Among 12 crystals that contain germanium, which reaches a longitudinal speed of sound of 5.0 km/s to within 0.1 km/s? UPET 0.3.1 calculations with PET-MAD-S 1.6, one candidate at a time, will tell. Table: volume per atom of each candidate, from earlier calculations.

| candidate | volume per atom (Å³) |
|---|---|
| TaRuGe (P4/nmm) | 16.0 |
| Zr4Si3Ge (P2/m) | 18.8 |
| Si21Ge2Sn (Cmm2) | 22.1 |
| Si4GePb2C5 (Pm) | 14.4 |
| CsNaGeF6 (F-43m) | 16.9 |
| Ge3Sn5C2 (Cm) | 22.7 |
| Ge3SeS2 (P-3m1) | 20.7 |
| NbGe2 (I4/mmm) | 16.2 |
| Ge3Sn3N8 (Imm2) | 11.6 |
| Ge3Sn3N8 (C2) | 13.1 |
| Si5Ge2C3 (C2) | 13.9 |
| Ti2WMoSi4Ge4 (C2) | 14.4 |

Among crystals that contain germanium, a larger volume per atom has mostly gone with a lower longitudinal speed of sound in earlier results, and the search uses this.

First run: Ge3SeS2, giving 4.7 km/s.

Since that is too low, Zr4Si3Ge, with a smaller volume per atom of 18.8 Å³, is next. Result: 5.1 km/s.

It meets the target 5.0 km/s, and the search ends with this crystal.